Calculations with PBE in Quantum ESPRESSO 7.5 are used to find at which biaxial strain in the (0001) plane the volume per atom of MgGeN2 (R3m) comes to 12.304 Å³, within 0.040 Å³. Runs could be performed at -2, -1, 0, +1 and +2 % and at no other settings.

The search begins at -1 %, which gives 12.126 Å³. The value so far was too low. Since stretching a crystal usually gives it more volume, the next run moved to 0 %, which gave 12.326 Å³. This meets the target: at 0 % the value is 12.326 Å³, after two runs in all. Interpolating between the runs places the exact value of 12.304 Å³ at about -0.11 %.